The aim is a density of 6.938 g/cm³ for TiMn2 (P6_3/mmc), within 0.008 g/cm³, and the setting to vary is the biaxial strain in the (0001) plane. Each run is a PET-OMat-S calculation in UPET 0.3.1. My calculations are limited to the following settings: -2.25, -1.5, -0.75 and 0 %.

Starting at −2.25 %, I find 7.098 g/cm³. The value so far is too high. Since stretching a crystal usually lowers its density, I move to −1.5 %, which gives 7.045 g/cm³. Drawing a straight line through the last two results, I expect the target near +0.01 %. I take the closest available setting, 0 %, and get 6.933 g/cm³. This is near enough to 6.938 g/cm³, and the search is finished.